HfTiO4 (P2_12_12): the biaxial strain in the (001) plane is sought at which the volume per atom equals 11.33 Å³ within 0.02 Å³. Runs use PET-OMat-S in UPET 0.3.1. Runs are available only at -3, -2, -1 and 0 %.

The first run, at 0 %, gives 11.45 Å³.

Stretching a crystal usually gives it more volume. With the value too high, the next run uses −1 % and gives 11.34 Å³. The target is 11.33 Å³, and this result is within tolerance. The search ends after two runs.